## Selecting among crystals of four elements by their net spin moment per atom

The aim is to find, among 10 crystals of four elements, a crystal whose net spin moment per atom is 0.346 μB to within 0.020 μB. Candidates were calculated one after another using PBEsol in VASP.

The following table lists the mean nearest-neighbour distance of each candidate, taken from earlier calculations.

```
candidate	mean nearest-neighbour distance (Å)
EuRh2SiAs (Cmcm)	2.52
Mn3Sn2IN (R3m)	2.17
MnCrNi2As2 (P-62m)	2.37
CdFeIrPb (P4mm)	2.79
Mn8Co4Si3Ge (P-43m)	2.40
MnBiSeS (P3m1)	2.59
MnGaCu2Se4 (I-4)	2.39
Sr2FeSnO6 (P4/mmm)	2.07
MnInNiAu (P4_2/mmc)	2.76
VW2MoO10 (Cm)	1.88
```

For crystals of four elements, earlier results indicate that the net spin moment per atom is mostly larger where the mean nearest-neighbour distance is larger. The choice of candidates follows this tendency.

Starting with VW2MoO10, the result is 0.112 μB. The value lies below the target. Sr2FeSnO6, whose mean nearest-neighbour distance is larger at 2.07 Å, is therefore calculated next and gives 0.344 μB. This crystal meets the target within the tolerance and is the one sought.